# Identification of a crystal of prescribed effective hole mass among crystals with the half-Heusler structure

Among 15 crystals with the half-Heusler structure, the one with an effective hole mass of 5.54 mₑ, within 0.04 mₑ, was sought. The effective hole mass was calculated for one candidate at a time with PBEsol in Quantum ESPRESSO. For each candidate, the minimum direct gap is known from previous calculations and is shown in the table below.

| candidate | minimum direct gap (eV) |
|---|---|
| YNiSb | 1.27 |
| HfCoBi | 1.37 |
| NbInPt | 0.52 |
| ZrPtGe | 1.87 |
| ScPdAs | 0.66 |
| TiNiSi | 1.29 |
| ZrRhAs | 1.41 |
| TiIrAs | 0.86 |
| HfRhAs | 0.36 |
| SrHF | 4.56 |
| ZrCoSb | 1.77 |
| ZrIrSb | 1.80 |
| NbTlPt | 0.70 |
| MgHF | 4.13 |
| HfGaAu | 0.87 |

In the search, use was made of the tendency, seen in earlier results for crystals with the half-Heusler structure, of a larger minimum direct gap to go mostly with a larger effective hole mass. First, ScPdAs was calculated, yielding an effective hole mass of 0.21 mₑ. As the value fell short of the target, MgHF, whose minimum direct gap is larger at 4.13 eV, was calculated next and gave 0.84 mₑ. This result is too low, so a candidate with a larger minimum direct gap was taken next: SrHF, with a minimum direct gap of 4.56 eV. It gave 5.51 mₑ. Since the result corresponds to the target of 5.54 mₑ, this crystal was taken as the one sought.